Using the unnamed code with PBE, we search for the isotropic strain at which the volume per atom of Cu3N (Pm-3m) equals 14.36 Å³, allowing 0.10 Å³. Runs can be performed at 0, +0.76, +1.54, +2.85 and +4.94 %, but not at any intermediate setting.

At 0 %, the first result is 14.01 Å³. The value we have is too low, and a stretched lattice has more volume per atom. This places the next run at +0.76 %, which returns 14.33 Å³. That result meets the target of 14.36 Å³ within the tolerance, and we stop after two runs.